A worked example: screening crystals that contain germanium by formation energy

We have 9 crystals that contain germanium, and we want to find one with a formation energy of -2.0872 eV/atom, within 0.0900 eV/atom. The formation energy is calculated with SevenNet-l3i5 in SevenNet, one candidate at a time. Before we begin, it helps to look at the volume per atom of each candidate. The values come from earlier calculations and are shown below.

```
candidate              volume per atom (Å³)
Mg2Zn2SiGeO8 (Imm2)                  10.251
HfGe2SnO8 (I-4)                      10.692
MgAg2GeTe4 (I-42m)                   33.006
Si5Ge6Pb (C2)                        23.342
Zn4Si3GeAs8 (C2)                     22.796
HfNiGe (half-Heusler)                17.017
Ge7Sn (Amm2)                         25.070
ZnAg2Ge (Heusler)                    17.757
Ni4Si3Ge3 (P-6m2)                    13.914
```

Among crystals that contain germanium, a larger volume per atom mostly goes together with a higher formation energy, as earlier results show. This gives us a useful hint for choosing the next candidate. To begin, we calculate MgAg2GeTe4 and obtain a formation energy of -0.2837 eV/atom. The result is above the target. Moving to a smaller volume per atom leads to HfNiGe, whose volume per atom is 17.017 Å³. The calculation gives -0.6872 eV/atom. To bring the value down, a crystal with a smaller volume per atom is needed. Mg2Zn2SiGeO8, with a volume per atom of 10.251 Å³, gives -2.1170 eV/atom. This matches the target of -2.0872 eV/atom, so this crystal is the one we were looking for. The search took three runs.